The question was at which biaxial strain in the (001) plane the mean nearest-neighbour distance of ScAg (CsCl type) reaches 2.925 Å, within 0.001 Å. It was answered by calculations with PBEsol in SIESTA 5.4.2. No runs can be made at settings other than -1, -0.5, 0, +0.5 and +1 %.

At 0 %, the first run gave 2.919 Å. It is known that stretching a crystal usually moves its atoms apart. With the current value too low, the search was therefore moved to +1 %, where 2.925 Å was found. The tolerance is met by this value, so the search was concluded.